### Selecting from films with (11-20) faces that contain carbon by ionisation energy

Here we search 9 films with (11-20) faces that contain carbon for an ionisation energy of 4.737 eV within 0.040 eV. We run r2SCAN calculations in the unnamed code, one candidate after the other.

The following table gives the band gap for each candidate, as obtained in earlier calculations.

```
candidate         crystal structure                    film  band gap (eV)
Si3GeSnC3(11-20)               P3m1                   6.7 Å          0.615
Al8SiGeC4(11-20)                  –  7 Å, Ge at the surface          0.461
GeSn5C4(11-20)                  R3m                   7.5 Å          0.534
Si6GeC(11-20)                   R3m                   3.7 Å          0.676
MgCN2(11-20)               P6_3/mmc                   6.5 Å          3.876
In2CS(11-20)                    R3m                   5.8 Å          0.587
Al8SiSnC4(11-20)                  –  7 Å, Sn at the surface          0.252
Zr2TaSiC4(11-20)               P3m1                   6.8 Å          0.215
Al4C3(11-20)                   R-3m                   6.6 Å          1.738
```

Earlier results for films with (11-20) faces that contain carbon show that those with a larger band gap mostly have a higher ionisation energy. We use this to guide the choice.

1. We begin with In2CS(11-20), which gives 4.846 eV.
2. Since we are above the target, we move to a smaller band gap. The candidate is Al8SiGeC4(11-20) (0.461 eV), and it gives 4.257 eV.
3. That is too low, so we turn to a crystal with a larger band gap: GeSn5C4(11-20), with 0.534 eV. It gives 4.698 eV.

This crystal meets the target of 4.737 eV within the tolerance, so it is the one we were looking for. The search took three runs.